The biaxial strain in its plane at which MoTe2 (single layer) reaches a target ionisation energy

We ask at which biaxial strain in its plane the ionisation energy of MoTe2 (single layer) reaches 4.964 eV, within 0.010 eV. We answer this with PBEsol calculations in VASP 6.6.1. Calculations are available only at 0, +1.2, +2.4 and +3.6 %.

At 0 %, the first calculation yields 4.934 eV. The opening run, at an extreme setting, returns too low a value. This leaves settings on one side only. With +2.4 %, the result is 5.040 eV. A straight line through the last two runs reaches the target near +0.7 %. The nearest available setting is +1.2 %. It gives 4.985 eV. No available setting meets the target. The neighbouring settings 0 % and +1.2 % bracket 4.964 eV, but both miss the tolerance. +1.2 % comes closest and gives 4.985 eV. A straight line between the two results crosses the target near +0.7 %.